Calculations with r2SCAN in the unnamed code locate the thickness of a film with (10-11) faces at which the mean nearest-neighbour distance of KSbO3 (R-3) comes to 2.092 Å, accepting a deviation of 0.001 Å. We compute this quantity only at 4.5, 9.1, 13.6 and 18.2 Å.

We start at 4.5 Å and obtain 2.070 Å.

Because the first run sits at an extreme setting and its value falls short of the target, every remaining candidate lies on one side. The next run uses 13.6 Å and yields 2.092 Å.

The result meets the tolerance, and no further runs are needed.